This experiment searches 13 aluminium vacancies in crystals that contain aluminium for a defect formation energy of 1.7 eV, allowing 0.4 eV either way. Each candidate is calculated separately with PET-OMat-S, using UPET. Earlier calculations give the outward shift of the neighbours for every candidate, as the following table shows.

```
candidate  crystal structure                                                                 defect  mean outward shift of neighbours (Å)
ScAlBi2O6                 R3                                           Al vacancy, cell of 39 atoms                                  0.26
Al5CuS8                F-43m                             Al vacancy (6-fold site), cell of 27 atoms                                  0.03
Al4InSb5                 R3m                             Al vacancy (site 4 of 4), cell of 29 atoms                                 -0.52
Al2Au           antifluorite                                           Al vacancy, cell of 23 atoms                                  0.04
Al2GaInO6                 R3                             Al vacancy (site 2 of 2), cell of 39 atoms                                  0.21
YAl2             cubic Laves                                           Al vacancy, cell of 23 atoms                                 -0.03
Al2B3N5                   Cm                             Al vacancy (site 2 of 2), cell of 29 atoms                                  0.06
Al3P2N                  P3m1                     Al vacancy (next to 3 N and 1 P), cell of 23 atoms                                  0.23
AlAs                  Cmc2_1  Al vacancy, −1% biaxial strain in the (10-10) plane, cell of 31 atoms                                 -0.21
Al8As5P3                 R3m                             Al vacancy (site 8 of 8), cell of 47 atoms                                 -0.19
AlP              zinc blende                                           Al vacancy, cell of 31 atoms                                 -0.04
BaSrAl8                 C2/m                             Al vacancy (site 1 of 3), cell of 29 atoms                                 -0.05
Al5B2P7                 Imm2                             Al vacancy (site 1 of 3), cell of 27 atoms                                 -0.29
```

The choice of candidates is guided by a trend seen in earlier results for aluminium vacancies in crystals that contain aluminium: where the outward shift of the neighbours is larger, the defect formation energy is mostly higher as well.

1. The first candidate is the Al vacancy in ScAlBi2O6, with a defect formation energy of 10.0 eV.
2. The value is too high. We move to a smaller outward shift of the neighbours and take the Al vacancy in Al5B2P7 (-0.29 Å), which gives 3.4 eV.
3. The straight line through the two latest results reaches the target at an outward shift of the neighbours near -0.43 Å, so the Al vacancy in Al4InSb5, at -0.52 Å the nearest remaining choice, is calculated next. It gives 1.7 eV.

The result matches the target of 1.7 eV within the tolerance, and this crystal is the one sought. The search ends after three runs.